# Tuning the mean nearest-neighbour distance of Ga2O3 (C2/m) through the biaxial strain in the (001) plane

The aim of this part of the work was to locate the biaxial strain in the (001) plane for which the mean nearest-neighbour distance of Ga2O3 (C2/m) equals 1.8685 Å within a tolerance of 0.0006 Å. The calculations were carried out with PET-OMAD-S in UPET. Since runs are possible only at -2.4, -1.6, -0.8 and 0 %, the answer is restricted to these values.

We began at -2.4 %, where the calculation yields 1.8552 Å.

It is known that stretching a crystal usually moves its atoms apart. As the current result was too low, this pointed to -1.6 % as the next setting, and the run there gave 1.8592 Å.

Drawing a straight line through the last two points suggests that the target is reached at roughly +0.26 %. At the nearest available setting, 0 %, the calculation yields 1.8681 Å.

This value lies within the tolerance, so the search was complete after three runs.